This search asks which of 10 crystals of space group P3m1 has an effective electron mass of 0.06 mₑ, within 0.01 mₑ. We calculate the effective electron mass with r2SCAN+D3(BJ) in VASP 6.6.1, one candidate at a time. We take the crystal structures from relaxations carried out with PBEsol.

Earlier calculations supply these values of the minimum direct gap for the candidates:

| candidate | minimum direct gap (eV) |
|---|---|
| MgCd5Se4S2 | 1.35 |
| Si5PbC6 | 1.26 |
| ZnCd5Se4S2 | 1.18 |
| Ge5PbC6 | 1.28 |
| AlInSbP | 0.45 |
| Sn5PbC6 | 0.57 |
| MgZnCd2S4 | 2.16 |
| CdPbTe2 | 1.72 |
| Cd5HgSe4S2 | 0.59 |
| Cd5SnSe4S2 | 1.13 |

Among crystals of space group P3m1, a larger minimum direct gap mostly goes with a larger effective electron mass, according to earlier results. The search uses this to pick candidates. The first candidate is Si5PbC6, with an effective electron mass of 0.41 mₑ. The result exceeds the target. We pick Sn5PbC6, with a smaller minimum direct gap of 0.57 eV, and obtain 0.06 mₑ. With this result inside the tolerance, the search is complete.